On the strain along [001] under uniaxial stress required for a given transverse strain of NaNdMgHg (F-43m)

The question considered here is which strain along [001] under uniaxial stress gives NaNdMgHg (F-43m) a transverse strain of -0.5 %, to within 0.1 %. It is answered with SevenNet-l3i5 calculations carried out in SevenNet. The set of settings at which calculations were possible is limited to -2, -1, +1 and +2 %.

At -2 %, the initial run yields 1.0 %. The value obtained so far is too high. Since a crystal that is stretched in one direction usually shrinks across it, the next run uses +1 %, which gives -0.5 %. The target is thus reached within the tolerance, and the search ends here.